We want the shear strain between [100] and [010] at which ZrTi2Pb3O9 (Pm) has a band gap of 2.074 eV, to within 0.006 eV, and we find it with PBEsol calculations in VASP 6.6.1. The possible settings are 0, +1.5, +3 and +4.5 %. Runs at other values are not an option.

We start at 0 % and get 2.006 eV. The opening run sat at one end of the range of settings, and its value was too low. With only one direction left to explore, we move to +1.5 %, which produces 2.070 eV. With this result inside the tolerance, the search is complete after two runs.